### Search over biaxial strain in the (0001) plane for a target volume per atom in InMo6S8 (R-3)

Calculations with PBEsol in SIESTA serve to locate the biaxial strain in the (0001) plane at which InMo6S8 (R-3) reaches a volume per atom of 17.988 Å³, within 0.020 Å³. Runs are possible at -2.25, -1.5, -0.75 and 0 % only, so the answer has to be one of these settings.

A first run is made at -1.5 % and gives 17.762 Å³. The value so far is too low. Since stretching a crystal usually gives it more volume, the next setting is -0.75 %, which gives 17.887 Å³.

According to a straight line through the two latest runs, the target should be met near -0.14 %. The nearest setting, 0 %, gives 17.994 Å³. With this value inside the tolerance, the search stops after three runs.